## The strain along [100] under uniaxial stress that gives Ga3B3AsN5 (Cm) a chosen band gap

At which strain along [100] under uniaxial stress does the band gap of Ga3B3AsN5 (Cm) reach 1.466 eV? A deviation of 0.008 eV is allowed. The runs use HSE06@PBE in GPAW 26.7.0. The structures came from an earlier relaxation. That relaxation used PBEsol. The settings at which a calculation may be performed are restricted to 0, +0.8, +1.6 and +2.4 %.

The first result is 1.524 eV. It comes from the run at 0 %. An end setting was tried first, and the value was too high. The remaining settings all lie on one side of it. Next comes +1.6 %, which gives 1.414 eV. A linear estimate from the last two runs points to about +0.84 %. The run at +0.8 % is the nearest possible. Its value is 1.468 eV. The value is close enough to the target. No further runs are needed.